Finding a wanted shear modulus among crystals of space group I4_1/a

Which of 12 crystals of space group I4_1/a has a shear modulus of 91.68 GPa, within 4.00 GPa? To answer this, the shear modulus is computed with PBEsol, using VASP 6.6.1, for one candidate at a time.

Earlier calculations give the formation energy of each candidate, as listed in the following table.

| candidate | formation energy (eV/atom) |
|---|---|
| ZrSiO4 | −3.2092 |
| HfGeO4 | −2.7490 |
| MoPbO4 | −1.8866 |
| CaMoS4 | −0.8671 |
| CaSeO4 | −1.7425 |
| SrWS4 | −0.9513 |
| CaMoSe4 | −0.6429 |
| RbTcO4 | −1.8111 |
| CaMoO4 | −2.6289 |
| BaMoO4 | −2.6380 |
| NaIO4 | −0.7701 |
| ZrGeO4 | −2.6907 |

Among crystals of space group I4_1/a, a higher formation energy has mostly gone with a lower shear modulus in earlier results, and the search makes use of this. The search begins with MoPbO4, and the calculation gives 26.51 GPa. The result lies below the target, so the search turns to ZrSiO4, whose formation energy of −3.2092 eV/atom is lower. Its calculated value is 110.01 GPa. Drawing a straight line through the two most recent results points to a formation energy near −2.9189 eV/atom. Among the crystals left, HfGeO4, at −2.7490 eV/atom, is nearest, and its result is 99.52 GPa. From the last two results, a linear estimate puts the target at a formation energy of about −2.4051 eV/atom. The best match among the remaining candidates is CaMoO4, with −2.6289 eV/atom. It gives 36.53 GPa. Because the last result is too low, the search moves to a crystal with a lower formation energy, namely ZrGeO4 (−2.6907 eV/atom). The result is 92.12 GPa. This is close enough to the target of 91.68 GPa, and the search among the crystals ends here.